The task: find, among 15 crystals that contain potassium, a crystal whose effective electron mass comes within 0.02 mₑ of 0.72 mₑ. VASP computes one candidate after the other with PBEsol. The table below shows the band gap of every candidate, taken from earlier calculations.

\begin{tabular}{lrr}
\hline
candidate & structure & band gap (eV) \\
\hline
K2SrSb2O7 & I4/mmm & 0.5 \\
KHF2 & R-3m & 6.7 \\
K2SnF6 & Fm-3m & 5.4 \\
KTi2BiO6 & P4/mmm & 1.8 \\
K4AgAuSb2 & C2/m & 1.0 \\
KCaBi & P4/nmm & 0.9 \\
K3IBr2 & P-6m2 & 3.5 \\
KBi4IO6 & P6/mmm & 2.0 \\
K2TaAsO6 & Fm-3m & 1.9 \\
RbKNaInCl6 & F-43m & 3.1 \\
RbKHgO2 & Cmcm & 2.1 \\
K2Se & antifluorite & 2.1 \\
KSiAsO & R3m & 0.4 \\
KPbBr3 & cubic perovskite & 1.4 \\
KNa2As & Heusler & 0.5 \\
\hline
\end{tabular}

The search draws on a trend in earlier results for crystals that contain potassium. Those with a larger band gap mostly show a larger effective electron mass. The search starts with K4AgAuSb2. Its effective electron mass is 0.32 mₑ. That is too low, so we pick a crystal with a larger band gap: K2SnF6, with 5.4 eV. It gives 0.71 mₑ. The result meets the target of 0.72 mₑ, so this crystal is the answer.